Using SevenNet-l3i5 in SevenNet 0.13.0, we will calculate the shear modulus of 13 crystals of four elements one by one until we find one at 49 GPa, allowing a deviation of 2 GPa. From earlier calculations we already know the volume per atom of each candidate. The table lists them.

```
candidate,structure,volume per atom (Å³)
Mg2SnPCl3,P4/mmm,22.8
Al8NiCuW2,P4/mmm,17.7
NaLiAl2O4,C2/m,9.1
Ga4In4As3P5,Cm,24.7
Ti4Ni4SiGe3,Pm,13.8
Ni2Pd2SiGe,P-6,13.3
TaAg2SbO6,R-3,12.3
K2TaNbS6,P4/mmm,23.1
Cu4AgAu3Sn4,Amm2,18.8
ScTaSiGe,Pmc2_1,17.0
Ba2ScHfO6,Fm-3m,14.9
MgZnGa4O8,F-43m,10.8
Al4CdSnO8,F-43m,11.3
```

What do earlier results for crystals of four elements tell us? Mostly, a larger volume per atom goes together with a lower shear modulus, and we will let this guide the choice.

As a first try, NaLiAl2O4 gives 87 GPa. The value lies above the target. A crystal with a larger volume per atom is therefore next: Al8NiCuW2, whose volume per atom is 17.7 Å³. It gives 50 GPa. This crystal matches the target, which ends the search after two runs.